**Controlling the minimum direct gap of GaInS2 (R3m) with the biaxial strain in the (0001) plane: a worked exercise**

The minimum direct gap of GaInS2 (R3m) depends on the biaxial strain in the (0001) plane. We look for the biaxial strain in the (0001) plane at which it equals 0.559 eV, within 0.040 eV. All runs use PBE+D3(BJ) in GPAW. The calculations are limited to the settings -2, -1, 0, +1 and +2 %.

Start with a run at 0 %. This gives 0.946 eV. The value exceeds the target. We do not yet know the direction of change, so a second run is made at +2 %. The result is 0.563 eV. The tolerance is met. The search took two runs.